Selection of a crystal by density of states near the Fermi level from crystals that contain vanadium

The aim is to find, among 13 crystals that contain vanadium, one with a density of states near the Fermi level of 1.07 states/eV per atom, within 0.03 states/eV per atom. Candidates are calculated one after the other with PBEsol in the unnamed plane-wave code. From earlier calculations, the mean nearest-neighbour distance is known for each candidate. The values are:

```
candidate  structure  mean nearest-neighbour distance (Å)
V2MnFe        P4/mmm                                2.451
VF2         fluorite                                2.204
TiVSi         P4/nmm                                2.456
VWC            I-4m2                                2.003
VCrCN         P4/mmm                                2.025
Ba2VFeO6        Pmm2                                2.031
HfNb2VN4       P-6m2                                2.154
ZrHf2VN4        Cmmm                                2.191
VWMoC           P3m1                                2.316
BiVO4         P4/mmm                                2.131
ZrVW2N2         Amm2                                2.017
VAu2            Immm                                2.748
HfVMo2          P2/m                                2.658
```

Previous results on crystals that contain vanadium indicate that the density of states near the Fermi level is mostly higher when the mean nearest-neighbour distance is larger. This trend directs the search.

The first candidate is HfNb2VN4. Its density of states near the Fermi level comes out as 0.26 states/eV per atom. Since the value is below the target, the search moves to a larger mean nearest-neighbour distance. VAu2, at 2.748 Å, yields 1.09 states/eV per atom. The crystal meets the criterion, so no further candidate is needed. Total: two runs.